For Mo2TeSe2S (P3m1), the biaxial strain in the (0001) plane is sought at which the mean nearest-neighbour distance comes to 2.516 Å, within 0.001 Å. Each run is a calculation with PBE+D3(BJ) in VASP. The set of settings at which calculations were possible is limited to -1.5, -0.75, 0, +0.75 and +1.5 %.

The starting point is 0 %, for which the calculation returns 2.521 Å. The search has so far produced a value that is too high. As stretching a crystal usually moves its atoms apart, the next run is made at −1.5 %, which returns 2.512 Å.

On a linear estimate from the last two points, the target should be reached at roughly −0.83 %. At −0.75 %, the nearest setting available, the calculation gives 2.516 Å. This lies within the tolerance around the target of 2.516 Å, and the search ends after three runs.